For Y2CdS4 (spinel), the biaxial strain in the (001) plane is sought at which the mean nearest-neighbour distance equals 2.6194 Å, with a tolerance of 0.0020 Å. The values are obtained from calculations with PET-OMat-S in UPET. For this purpose, computations are limited to the values -3, -1.5, 0, +1.5 and +3 %.

The first run, at 0 %, gives 2.6337 Å.

The result so far is too high. The relation that stretching a crystal usually moves its atoms apart determines the side on which the search continues, and the calculation at -1.5 % yields 2.6206 Å.

This agrees with the target within the tolerance, so no further calculation is required.